Using r2SCAN in the unnamed plane-wave code, we search for the share of N replaced by C at which TaN (WC type) has a density of states near the Fermi level of 0.60 states/eV per atom, to within 0.03 states/eV per atom. Calculations are available only at 0, 33.3, 66.7 and 100 %.

We begin at 0 %, which gives 0.04 states/eV per atom. Starting from an extreme setting, the first run fell short of the target. With one side of the range excluded, 33.3 % was chosen next and gave 0.42 states/eV per atom. Since the last step approached the target without reaching it, we go further, to 100 %, and obtain 0.72 states/eV per atom. A straight line through the last two runs reaches the target at about 73 %. The nearest available setting, 66.7 %, gives 0.60 states/eV per atom. This value falls within the tolerance, and no further runs are needed.